Among 15 crystals of space group R-3m, I want the one whose transverse speed of sound comes to 3.85 km/s within 0.10 km/s. The transverse speed of sound is calculated with SevenNet-l3i5 in SevenNet 0.13.0, candidate by candidate.

From earlier calculations I already have the volume per atom of each candidate:

```json
[
  {"candidate": "Gd2SeO", "volume per atom (Å³)": 19.5},
  {"candidate": "Al2Cu3Ru3", "volume per atom (Å³)": 13.6},
  {"candidate": "Zr2V2C3N", "volume per atom (Å³)": 10.9},
  {"candidate": "HfTi4N5", "volume per atom (Å³)": 10.0},
  {"candidate": "SiGe5N8", "volume per atom (Å³)": 10.0},
  {"candidate": "Ru5Si4Ge", "volume per atom (Å³)": 13.0},
  {"candidate": "Nb2W3", "volume per atom (Å³)": 16.8},
  {"candidate": "KYF4", "volume per atom (Å³)": 16.6},
  {"candidate": "InCu3O2", "volume per atom (Å³)": 15.5},
  {"candidate": "Mg2AlGa3O8", "volume per atom (Å³)": 10.5},
  {"candidate": "Cu3Ru2", "volume per atom (Å³)": 13.0},
  {"candidate": "Zr4TiO10", "volume per atom (Å³)": 11.0},
  {"candidate": "CuRu3", "volume per atom (Å³)": 13.8},
  {"candidate": "Ge3Sn3N8", "volume per atom (Å³)": 12.0},
  {"candidate": "AgHF2", "volume per atom (Å³)": 14.9}
]
```

Among crystals of space group R-3m, a larger volume per atom has mostly gone with a lower transverse speed of sound in earlier results, so I let the volume per atom guide my choice.

I start with Nb2W3: 1.97 km/s.

Too low, so next a crystal with a smaller volume per atom: Ru5Si4Ge, at 13.0 Å³. It gives 2.53 km/s.

Too low. I switch to a smaller volume per atom, choosing HfTi4N5 at 10.0 Å³: 4.31 km/s.

Drawing a straight line through the last two points, I expect the target near a volume per atom of 10.8 Å³. I take Zr2V2C3N (10.9 Å³) and get 4.65 km/s.

Against the rule of thumb, Zr2V2C3N takes me further from the target. The volume per atom alone does not decide it, and I go on. Since the value is too high, I pick Ge3Sn3N8, whose volume per atom is larger at 12.0 Å³. Result: 3.89 km/s.

That is the one. I stop here.